Using PET-OMat-S in UPET, we look for the pressure at which the volume per atom of Si6Sn5 (C2/c) comes to 20.487 Å³, with a tolerance of 0.100 Å³. Only the settings 0, 2, 4, 6 and 8 GPa are open to us for calculations.

We begin with a run at 0 GPa, which gives 22.385 Å³. The current value is too high, and pressure lowers the volume per atom. The next setting is therefore 4 GPa. It returns 21.020 Å³.

Drawing a straight line through the last two results, we place the target at about 5.6 GPa. At 6 GPa, the nearest setting we can use, the result is 20.492 Å³. The result falls within the tolerance, so no further run is needed.